Which of 12 crystals that contain zinc has a bulk modulus of 149.2 GPa, within 3.0 GPa? To answer this, the bulk modulus was calculated one candidate at a time using MACE-MPA-0 in MACE.

Earlier calculations provide the mean nearest-neighbour distance of all the candidates, and these values are collected in the following table.

```
candidate,structure,mean nearest-neighbour distance (Å)
ScZn2PN4,I-4,1.821
Mg2ZnCd2CuO6,Cm,2.022
Zn2Cu4GeSnSe8,Amm2,2.447
Zn2Ge,antifluorite,2.613
Mg2ZnS3,P3m1,2.409
Zn2AgAu,P4/mmm,2.768
MgZnNiAu,P4/mmm,2.647
MgZnCd2Se4,I-4,2.562
ZnGeSnO4,Pmma,2.067
Mg2ZnCdSeS3,Amm2,2.468
MgZn4CdO6,Cm,2.012
Mg2ZnCd5O8,Cm,2.065
```

Among crystals that contain zinc, previous results suggest that when the mean nearest-neighbour distance is larger, the bulk modulus is mostly lower, so this relation was used to select candidates.

The first candidate is Zn2Cu4GeSnSe8, whose bulk modulus comes out as 57.0 GPa. The result is too low, which points to a smaller mean nearest-neighbour distance. The next candidate is therefore ScZn2PN4, with a mean nearest-neighbour distance of 1.821 Å, and it gives 150.9 GPa. As this falls within the allowed deviation from 149.2 GPa, this crystal is the one that was sought, and the search stopped here.